## Screening crystals that contain arsenic for a target mean nearest-neighbour distance

Question: which of 9 crystals that contain arsenic has a mean nearest-neighbour distance of 2.488 Å, within 0.040 Å? The mean nearest-neighbour distance is calculated for one candidate at a time with CHGNet 0.3.0 in the chgnet package.

Known in advance for all candidates: the mean atomic mass.

| candidate | mean atomic mass (u) |
|---|---|
| Zn2As2O7 (C2/m) | 35.7 |
| ScAsO4 (I-4) | 30.6 |
| Ga4SbAs3 (P-43m) | 78.2 |
| Ga5As4P (R3m) | 67.9 |
| GaAs (NiAs type) | 72.3 |
| AlGa2As3 (P3m1) | 65.2 |
| InAs (zinc blende) | 94.9 |
| GaInAs2 (P-4m2) | 83.6 |
| Al4GaSbAs4 (R3m) | 59.9 |

The choice of candidate relies on earlier results for crystals that contain arsenic, in which a higher mean atomic mass mostly came with a larger mean nearest-neighbour distance.

First run on Ga4SbAs3: 2.532 Å.

The result is too high. The next candidate is GaAs, with a lower mean atomic mass of 72.3 u. It gives 2.737 Å.

GaAs does not follow the rule of thumb: its result is further from the target. Other factors besides the mean atomic mass play a part. Since the value is above the target, Al4GaSbAs4 follows, with its lower mean atomic mass of 59.9 u. It gives 2.498 Å.

This crystal is the one sought. Search complete.